A target elastic constant C11 among crystals of three elements

The goal is to find, among 11 crystals of three elements, a crystal with an elastic constant C11 of 165.22 GPa. A deviation of 10.00 GPa is accepted. The elastic constant C11 of each candidate is computed separately with PET-OMat-S in UPET 0.3.1. The table below gives the mean nearest-neighbour distance of each candidate, taken from earlier calculations.

```
candidate         structure  mean nearest-neighbour distance (Å)
ScAlP2                 P3m1                                2.429
In4CoCu7              P-3m1                                2.649
YFeTe3     cubic perovskite                                2.794
Ti2Si3C5                R3m                                1.936
Ru4BiP                 P4mm                                2.388
Ti4Ir7Ge6             Im-3m                                2.596
Ti3CN                   R-3                                2.096
Ni2PBr                P-4m2                                2.252
Co3Ni4Cu               P4mm                                2.462
KPdF3      cubic perovskite                                2.328
RbBiTe2            P6_3/mmc                                3.320
```

Earlier results indicate a rule for crystals of three elements. Those with a larger mean nearest-neighbour distance mostly show a lower elastic constant C11. The search relies on this rule.

The first candidate is Ti3CN. Its elastic constant C11 comes out as 334.34 GPa.

Too high, so we move to a larger mean nearest-neighbour distance. The candidate is Ti4Ir7Ge6, at 2.596 Å. The calculation yields 325.08 GPa.

This is too high. A crystal with a larger mean nearest-neighbour distance is next: RbBiTe2, with 3.320 Å. It gives 41.01 GPa.

Too low, so we move to a smaller mean nearest-neighbour distance. The candidate is YFeTe3, at 2.794 Å. The calculation yields 48.36 GPa.

The target is higher than this result. A candidate with a smaller mean nearest-neighbour distance is therefore chosen. In4CoCu7, at 2.649 Å, gives 167.74 GPa.

The tolerance is met by this crystal. The search took five runs in total.